We searched 13 crystals that contain oxygen for a minimum direct gap of 4.275 eV (within 0.200 eV). The minimum direct gap of each candidate was computed in turn with HSE06@PBE in GPAW 26.7.0. We used structures that had previously been relaxed with PBEsol. The mean atomic mass of each candidate is already available, as the following table shows.

```
candidate	structure	mean atomic mass (u)
RhAgO2	R-3m	61
Li6AsClO5	F-43m	18
BeCd3O4	I-42m	51
Zn2SiSnO6	R3	37
BaSn2PbO6	P4/mmm	68
TaNbAs2O8	Pm	46
La2YAl3O9	Cmmm	39
Al2AsPO8	I-4	24
SnO2	C2	50
NaClO4	Cmcm	20
HfSiSnO6	P2	47
HfWN2O2	Pc	70
ZrHf2GeO8	C2/m	54
```

We are guided by earlier results for crystals that contain oxygen, in which a higher mean atomic mass mostly came with a smaller minimum direct gap.

1. First in line is BeCd3O4. Its minimum direct gap is 1.733 eV.
2. This is too low, so we turn to a crystal with a lower mean atomic mass: Al2AsPO8, whose mean atomic mass is 24 u. It gives 6.674 eV.
3. The last two results, joined by a straight line, suggest a mean atomic mass of about 37 u. Among the remaining crystals, Zn2SiSnO6 with 37 u is closest. Its result is 4.336 eV.

The result falls within the tolerance, so this is the crystal the search was after.